The target is a mean nearest-neighbour distance of 2.4895 Å for AlNi (R-3m), with a tolerance of 0.0007 Å. The biaxial strain in the (0001) plane is varied, and each setting is calculated with r2SCAN in VASP 6.6.1. Only the values 0, +1.5, +3 and +4.5 % can be sampled in the calculations.

The search begins at 0 %, which gives 2.4842 Å.
The value so far is too low. We know that stretching a crystal usually moves its atoms apart. The next run therefore used +3 %. It gave 2.4909 Å.
A setting between 0 % and +3 % is next, since the target lies between their results. At +1.5 %, the value is 2.4872 Å.
We found no setting that fits. +1.5 % and +3 % are neighbouring settings, and their results bracket the target of 2.4895 Å. Both fall outside the tolerance. +3 % gives the closest value, 2.4909 Å. A straight line between the two results meets the target at about +2.4 %.